The question here is which pressure gives H3C3S (P2_1/c) a density of 1.68 g/cm³, within 0.02 g/cm³. I calculated it with r2SCAN+D3(BJ) in the unnamed plane-wave code. The only settings available for runs are 0, 2, 4, 6 and 8 GPa.

I began with 8 GPa and got 2.14 g/cm³. The result so far is too high. Since pressure raises the density, I moved to 6 GPa, which gives 2.06 g/cm³. I kept going the same way, to 4 GPa, and got 1.98 g/cm³. That step went the right way but not far enough, so I went further, to 2 GPa. It gives 1.86 g/cm³. By a straight line through the two latest results the target lies at about −1.0 GPa. At 0 GPa, the closest available, I get 1.68 g/cm³. That is close enough to 1.68 g/cm³, so I ended the search here.